The biaxial strain in the (100) plane needed for a given volume per atom of AlGaCo2Cu2As2 (Pm)

Calculations with PET-OMat-S in UPET 0.3.1 are used to find at which biaxial strain in the (100) plane the volume per atom of AlGaCo2Cu2As2 (Pm) equals 14.195 Å³, within 0.020 Å³. Calculations are available only at -1.2, 0, +1.2 and +2.4 %.

At 0 %, the first calculation gives 14.026 Å³. So far the value is too low. It is known that stretching a crystal usually gives it more volume, and this points to +1.2 % as the next setting. The calculation there gives 14.192 Å³. Since the value is now within the tolerance, no further runs are needed. The search took two runs in all.